The target is a band gap of 3.783 eV, with a tolerance of 0.200 eV, and the candidates are 15 crystals of space group R-3. Their band gap is calculated individually with PBEsol in GPAW.

Values of the mean nearest-neighbour distance are available for every candidate from prior calculations. They are given in the table.

\begin{tabular}{lr}
\hline
candidate & mean nearest-neighbour distance (Å) \\
\hline
CdTiO3 & 1.950 \\
NaY2FeO6 & 1.965 \\
TiZnO3 & 1.904 \\
InCu6AuS4 & 2.419 \\
KAsF6 & 1.906 \\
MgRuO3 & 1.986 \\
Mo6SnS8 & 2.416 \\
CaMg3Te8 & 2.829 \\
HfCdB2O6 & 1.545 \\
Ba3WO6 & 2.147 \\
Sr3WO6 & 2.092 \\
TaAg2SbO6 & 2.057 \\
Sb3Se8 & 2.587 \\
HfCu2WO6 & 1.960 \\
Li2TaSbO6 & 1.982 \\
\hline
\end{tabular}

Among crystals of space group R-3, a larger mean nearest-neighbour distance has mostly gone with a smaller band gap in earlier results, and the choice is made accordingly. The search begins with TaAg2SbO6. Its band gap is 1.670 eV. Since the value is too low, the search moves to a smaller mean nearest-neighbour distance and takes HfCdB2O6 (1.545 Å), which yields 3.915 eV. With this result the search among the crystals is complete, after two runs.